Candidates from crystals that contain cobalt with a required volume per atom

The question here is which of 13 crystals that contain cobalt has a volume per atom of 7.91 Å³, within 0.20 Å³. The volume per atom is calculated one candidate at a time with r2SCAN in VASP 6.6.1.

Known values of the mean atomic mass for the candidates are collected in this table.

| candidate | structure | mean atomic mass (u) |
|---|---|---|
| CoNi2B3 | Cmcm | 34.79 |
| Co3NiGe2 | Pm | 63.46 |
| TaCo6Mo | P4/mmm | 78.81 |
| CoNiSi4 | P4/mmm | 38.33 |
| Mg2Co3Ni3C2 | Pmmm | 42.55 |
| Co2Ni2PdSi10 | Imm2 | 41.50 |
| InCo2Sb | P2_1 | 88.61 |
| In2CoAu4Sn | Pmm2 | 149.40 |
| CoP2 | Pa-3 | 40.29 |
| CoCuAuSn | Pmmm | 109.54 |
| FeCoRuGe | F-43m | 72.12 |
| Al4CoNiPt2 | Pm | 76.96 |
| CoNi2Pd3Si3 | I-4m2 | 64.43 |

The choice of candidates is guided by earlier results for crystals that contain cobalt, in which a higher mean atomic mass mostly came with a larger volume per atom.

1. Starting with Al4CoNiPt2, we obtain a volume per atom of 13.19 Å³.
2. That is above the target, so we choose CoNi2B3, whose mean atomic mass of 34.79 u is lower. It gives 7.80 Å³.

It matches the target of 7.91 Å³ within the tolerance, and the search stops after two runs.